**Finding a crystal with a target ionisation energy among films with (11-20) faces**

I looked for a crystal among 9 films with (11-20) faces whose ionisation energy is 4.8 eV to within 0.1 eV, computing one at a time with PW91 in GPAW 26.7.0. The crystal structures used here were relaxed with r2SCAN first.

Previous calculations provide the band gap for each candidate, listed below.

| candidate | crystal structure | film | band gap (eV) |
|---|---|---|---|
| ZnSiN2(11-20) | P3m1 | 4.6 Å | 1.16 |
| MgSe(11-20) | – | 8 Å, Se at the surface | 2.87 |
| InSb(11-20) | wurtzite | 7.0 Å | 0.77 |
| B3SbAs2(11-20) | P3m1 | 7.0 Å | 0.38 |
| HfSiC2(11-20) | P3m1 | 6.7 Å | 1.15 |
| MgO(11-20) | wurtzite | 16.5 Å | 3.27 |
| Zn2BeSeS2(11-20) | P3m1 | 3.7 Å | 3.24 |
| Mg2SeS(11-20) | – | 8 Å, S at the surface | 3.04 |
| AlInSbP(11-20) | R3m | 8.6 Å | 1.19 |

Earlier results for films with (11-20) faces show that a larger band gap mostly goes with a higher ionisation energy, which guides the choice here.

Starting with Mg2SeS(11-20): 6.5 eV.

Above the target. A smaller band gap is tried with InSb(11-20) (0.77 eV), which gives 4.8 eV.

That is the one, so no further candidates need to be checked.